# Selection of a crystal with a prescribed volume per atom from crystals of two elements

The aim is to identify, among 14 crystals of two elements, a crystal whose volume per atom is 23.70 Å³ to within 0.70 Å³. Candidates are calculated one after another with revPBE+D3 using VASP 6.6.1.

The mean atomic mass, known for all candidates, is given in the table below.

```
candidate            mean atomic mass (u)
InHg (rock salt)                   157.70
ZnS (wurtzite)                      48.72
CaNi2 (cubic Laves)                 52.49
GaF (zinc blende)                   44.36
Al2O3 (R-3)                         20.39
TlBi2 (P6/mmm)                     207.45
PbSe (rock salt)                   143.09
Mg3Sb2 (P-3m1)                      63.29
EuS (rock salt)                     92.01
GaAs (wurtzite)                     72.32
InTe (rock salt)                   121.21
GaSb (zinc blende)                  95.74
TaSe2 (CdI2 type)                  112.96
SnO2 (rutile)                       50.24
```

Among crystals of two elements, a higher mean atomic mass has mostly gone with a larger volume per atom in earlier results, and the search uses this as a guide. Calculated first, InHg has a volume per atom of 27.27 Å³. To bring the result down, a crystal with a lower mean atomic mass is chosen, namely InTe at 121.21 u, and it yields 30.74 Å³. The result for InTe moved away from the target, contrary to the rule of thumb. The mean atomic mass therefore does not determine the outcome alone. As the result exceeds the target, the next candidate should have a lower mean atomic mass. GaAs, with 72.32 u, yields 23.26 Å³. The search therefore ends with this crystal, having required three runs in total.